Aim of these runs: find the share of Ti replaced by Sn at which the lattice parameter a of TiO2 (I4_1/amd) comes to 3.79 Å within 0.01 Å. Method: PBE0, program: the unnamed code. The settings available to me are 0, 25, 50, 75 and 100 %, and no others.

The first setting I try is 100 %. Result: 3.99 Å.

The first run already sat at an end of the available settings and gave a value that is too high. Only one direction is left to try. I took 75 %, which gives 3.91 Å.

That moved the right way but not far enough, so I go further, to 25 %. It gives 3.80 Å.

Close enough to 3.79 Å. I stop the search after three runs.